Our target is a minimum direct gap of 3.260 eV for CaSnO3 (R-3), within 0.020 eV. We vary the pressure and calculate each setting with PBE+D3(BJ) in SIESTA. We treat the settings as a discrete list: 0, 3, 6, 9 and 12 GPa. A run at any value outside this list is not possible.

At 0 GPa, our first run yields 3.041 eV. Our first choice is the setting at one end of the range, and the result is too low. Only one side is left to search. We continue with 6 GPa, which gives 3.248 eV. The result matches 3.260 eV within the tolerance, which ends the search.